## What strain along [001] under uniaxial stress gives CdO (rock salt) the density we are after

To find the strain along [001] under uniaxial stress at which CdO (rock salt) has a density of 8.167 g/cm³ (within 0.005 g/cm³), I did a series of SCAN runs with VASP. I should mention that I'm limited to -4.5, -3, -1.5 and 0 %, and runs at any other setting aren't possible.

I started at 0 %, which gave 8.129 g/cm³. Because stretching a crystal usually lowers its density, a value that is too low tells you which side of the range to search. I therefore went to −3 % and got 8.196 g/cm³. Going by a straight line through the two most recent runs, the target should lie near −1.7 %. I used the nearest available setting, −1.5 %, which gave 8.166 g/cm³. That falls within the tolerance, so no further runs were needed.

In case it's useful, here is the full set of runs, in the order they were done.

| strain (%) | density (g/cm³) |
|---|---|
| 0 | 8.129 |
| −3 | 8.196 |
| −1.5 | 8.166 |